Matching a required volume per atom within crystals that contain copper

Candidates: 10 crystals that contain copper. The volume per atom of each is calculated in turn with PBE in CP2K 2026.2 until one reaches 20.061 Å³ within 0.500 Å³.

Each candidate's mean atomic mass is available in advance, as listed:

| candidate | mean atomic mass (u) |
|---|---|
| TlCu7O4 (P2/m) | 59.4 |
| ZnCu2GeSe4 (I-42m) | 72.6 |
| TaCu3Se4 (P-43m) | 85.9 |
| Sr2CuO3 (Immm) | 47.8 |
| VNiCu (Imm2) | 57.7 |
| Al2Ni3Cu3 (R-3m) | 52.6 |
| AlNiCu (I4mm) | 49.7 |
| ZrZnCu2Se4 (I-42m) | 74.9 |
| CdCuSn2O4 (Amm2) | 59.7 |
| TiZnCu2Se4 (I-42m) | 69.5 |

For crystals that contain copper, earlier results show that those with a higher mean atomic mass mostly have a larger volume per atom. The next candidate is chosen on this basis.

1. VNiCu is calculated first. Its volume per atom is 11.962 Å³.
2. To raise the value, a crystal with a higher mean atomic mass is taken: ZrZnCu2Se4, at 74.9 u. Its result is 23.996 Å³.
3. A straight line through the last two results places the target at a mean atomic mass of about 69.3 u. Of the remaining candidates, TiZnCu2Se4 is nearest, at 69.5 u, and gives 22.871 Å³.
4. The last value is too high. Moving to a lower mean atomic mass, the next candidate is CdCuSn2O4, with 59.7 u. It gives 16.266 Å³.

After four runs, the search ends with no crystal found. On the evidence and the guiding rule, the required mean atomic mass lies between 59.7 u and 69.5 u, and no remaining candidate has a mean atomic mass in that range. The nearest value obtained was that of TiZnCu2Se4, 22.871 Å³.